# Selecting among crystals of space group Pmma by maximum zone-centre phonon frequency without LO shift

Which of 14 crystals of space group Pmma has a maximum zone-centre phonon frequency without LO shift of 267 cm⁻¹, within 20 cm⁻¹? To answer this, the candidates are calculated one at a time with PET-OMat-S in UPET 0.3.1. Earlier calculations give the bulk modulus for every candidate. They are listed below.

```
candidate  bulk modulus (GPa)
HfIrSi2                 153.6
NbPdSi2                 133.6
FeCoNi2                 180.2
ZrTiGe2                 110.9
WMoN2                   350.9
Pt2SiGe                 155.5
FeNi2Pt                 173.0
TaNbN2                  337.6
VWN2                    339.4
Al2CoNi                 164.5
CoAuSn2                  89.5
Ni3AuSn4                 99.3
TiCo4Mo                 189.1
Fe3Co                   155.6
```

Among crystals of space group Pmma, the bulk modulus and the maximum zone-centre phonon frequency without LO shift mostly rise together. So a higher bulk modulus points to a higher maximum zone-centre phonon frequency without LO shift. This guides the next choice.

The search starts with TaNbN2. It gives 644 cm⁻¹. The result is too high. The next candidate is ZrTiGe2, with a lower bulk modulus of 110.9 GPa. It gives 277 cm⁻¹. This crystal is the one sought. The search took two runs.